Locating the pressure that sets the lattice parameter c of Mg2Cd2TeS3 (Pmmm)

The question was at which pressure the lattice parameter c of Mg2Cd2TeS3 (Pmmm) comes to 7.79 Å, within 0.01 Å. We answered it with CHGNet 0.3.0 calculations in the chgnet package. Runs can be performed at 0, 2, 4 and 8 GPa, and at no other setting.

The first run, at 0 GPa, gave 7.85 Å. So far the result is too high. It is known that pressure usually shortens the lattice parameters. The search therefore moves to 2 GPa. There the value is 7.79 Å. This meets the tolerance. In total, the search required two runs.